Finding the pressure that gives SiGe (zinc blende) a chosen isotopically pure lattice thermal conductivity at 300 K

For SiGe (zinc blende), we look for the pressure that brings the isotopically pure lattice thermal conductivity at 300 K to 145.1 W/(m K), allowing a tolerance of 0.2 W/(m K). Each run is a PBEsol calculation in GPAW 26.7.0. Only the following settings can be computed: 0, 0.5, 1 and 1.5 GPa.

The first run, at 0 GPa, gives 146.2 W/(m K). Too high at the first, end-of-range setting. That leaves settings on one side only. The next, 0.5 GPa, gives 145.1 W/(m K). This value is close enough to the target, so the search is finished.